The task is to find the biaxial strain in the (10-10) plane at which CoNiSi4 (R-3m) has a density of 4.904 g/cm³, allowing a deviation of 0.004 g/cm³. To do so, we perform calculations with CHGNet 0.3.0 in the chgnet package. The calculations can be carried out only at the following settings: -2, -1, 0, +1 and +2 %.

We begin at 0 % and obtain 4.894 g/cm³. Our result is too low, and we use what is known to decide the next step. As stretching a crystal usually lowers its density, the appropriate setting is −2 %. With it we obtain 4.944 g/cm³. The target lies between the results at −2 % and 0 %, so we next try −1 %, which lies between them. It gives 4.905 g/cm³. This lies within the tolerance, and we stop the search at this point. Interpolation between the runs places the exact value of 4.904 g/cm³ at about −0.91 %.